At which biaxial strain in the (0001) plane does the band gap of MoSe2 (R3m) come to 0.852 eV, within 0.010 eV? We determine this with LDA in Quantum ESPRESSO. Calculations are possible at -3, -2, -1 and 0 % and at no intermediate or further settings.

The search begins at 0 %, where the result is 0.720 eV. A first result below the target at the outermost setting leaves only one direction open. The search therefore turns to -2 % and finds 0.822 eV. From a linear estimate through the last two runs, the target lies at about -2.6 %. The closest setting we can use is -3 %, which gives 0.887 eV. No available setting meets the target. The neighbours -3 % and -2 % bracket 0.852 eV, yet both miss it by more than the tolerance. -2 % comes closest, at 0.822 eV, and linear interpolation places the target near -2.5 %.